Calculations with PBE in CP2K are used to identify the biaxial strain in the (001) plane that brings the in-plane stress of BaCo2CN (Fmmm) to 5.2 GPa, within 1.0 GPa. For this purpose, computations are limited to the values -3, -1.5, +1.5 and +3 %.

An initial calculation at -1.5 % yields -6.6 GPa.
The result so far is too low. The relation that more stretching needs more tensile stress determines the side on which the search continues, and the calculation at +1.5 % yields 5.7 GPa.
This agrees with the target within the tolerance, so no further calculation is required.